Searching among point defects in crystals that contain nitrogen for a given defect formation energy

Our goal is a crystal with a defect formation energy of 1.6 eV, within 0.2 eV, among 11 point defects in crystals that contain nitrogen. With SevenNet-0+D3(BJ) in SevenNet, we calculate one candidate at a time until we find one.

The table below lists the outward shift of the neighbours of every candidate, taken from earlier calculations.

```
candidate  crystal structure                                      defect  mean outward shift of neighbours (Å)
SrN6                    Fddd   N vacancy (2-fold site), cell of 55 atoms                                  -0.6
H6C6Br3N              P2_1/m   H vacancy (site 3 of 5), cell of 31 atoms                                  -0.1
ZnGeN2                  R-3m         Ge-on-Zn antisite, cell of 28 atoms                                   0.0
AlIn3N4                   Pm         In-on-Al antisite, cell of 32 atoms                                   0.2
Hf3N4                  I-43d                 N vacancy, cell of 27 atoms                                   0.0
Hf2BrN2Cl                R3m   N vacancy (site 2 of 2), cell of 23 atoms                                   0.0
Si3Ge3N8                Imm2  Ge vacancy (4-fold site), cell of 27 atoms                                   0.3
Si2GeN4               P2_1/m                Ge vacancy, cell of 27 atoms                                   0.0
Sr6AlGaN6                P-6  N vacancy (next to 1 Ga), cell of 27 atoms                                  -0.1
Ga3AsN2               Cmc2_1                As vacancy, cell of 35 atoms                                  -0.4
Si3N4                  I-43d                 N vacancy, cell of 27 atoms                                  -0.1
```

The choice of candidates is guided by earlier results for point defects in crystals that contain nitrogen, in which a larger outward shift of the neighbours mostly comes with a higher defect formation energy. The calculation for the Ge vacancy in Si2GeN4, our first candidate, yields 9.1 eV. Since we are above the target, the next candidate should have a smaller outward shift of the neighbours. We choose the N vacancy in SrN6, whose outward shift of the neighbours is -0.6 Å, and get -0.5 eV. A straight line through the last two results puts the target at an outward shift of the neighbours of about -0.5 Å. Of the candidates left, the As vacancy in Ga3AsN2 is closest, at -0.4 Å. It gives 1.5 eV. This matches the target of 1.6 eV, so the search stops after three runs.